# Candidates among crystals that contain tantalum for a chosen formation energy

Among 12 crystals that contain tantalum, one with a formation energy of −3.3848 eV/atom (tolerance 0.0600 eV/atom) is sought. The formation energy is calculated candidate by candidate using MACE-MPA-0 in MACE.

For reference, the table below lists the mean nearest-neighbour distance of every candidate from previous calculations.

| candidate | structure | mean nearest-neighbour distance (Å) |
|---|---|---|
| Li3Ta | Cu3Au type | 2.876 |
| TaW2Mo3C6 | P3m1 | 2.191 |
| Hf3Ta5C8 | R-3m | 2.252 |
| Hf2Ta3NbC6 | Cm | 2.234 |
| Ta2CN | Cm | 2.223 |
| TaPt | CsCl type | 2.810 |
| TiTaNb2C4 | P3m1 | 2.105 |
| TaRuSn2O6 | Pmm2 | 2.041 |
| TaWB2 | R-3m | 2.255 |
| Ta3Nb2C5 | C2/m | 2.232 |
| Ti2TaNbCu2Ru2 | Pmm2 | 2.625 |
| La2TaNbO8 | P2 | 2.016 |

For crystals that contain tantalum, previous results suggest that the formation energy is mostly higher when the mean nearest-neighbour distance is larger, and the candidates are chosen with this in mind.

1. First, Hf2Ta3NbC6 is calculated: −0.7860 eV/atom.
2. This is too high, so a crystal with a smaller mean nearest-neighbour distance is tried next: La2TaNbO8, whose mean nearest-neighbour distance is 2.016 Å. It gives −3.3516 eV/atom.

That matches the target of −3.3848 eV/atom, and the search stops after two runs.